**Matching a target effective hole mass within crystals of space group Cm that contain phosphorus**

Find one of 8 crystals of space group Cm that contain phosphorus whose effective hole mass is 0.24 mₑ, within 0.01 mₑ. You compute the candidates one after another using r2SCAN in the unnamed code. Before these calculations, another method, PBEsol, relaxed the structures.

We start from known values. The next table gives the minimum direct gap of each candidate from earlier work.

```
candidate      minimum direct gap (eV)
AlGa5As3P3                       1.547
AlGaIn2As3P                      0.990
Al2In4As3P3                      1.257
Al2In4Sb3P3                      0.534
AlGa4InAs2P4                     1.762
Al5In2Sb4AsP2                    1.000
Al5In3P8                         1.917
Ga5InP6                          1.853
```

Among crystals of space group Cm that contain phosphorus, those with a larger minimum direct gap mostly have a larger effective hole mass in earlier results, and this guides our choice.

Al2In4As3P3 comes first, with an effective hole mass of 0.19 mₑ. Since the value falls short of the target, AlGa4InAs2P4 comes next, with a larger minimum direct gap of 1.762 eV. It gives 0.24 mₑ. The value is close enough to 0.24 mₑ, so this crystal is the answer.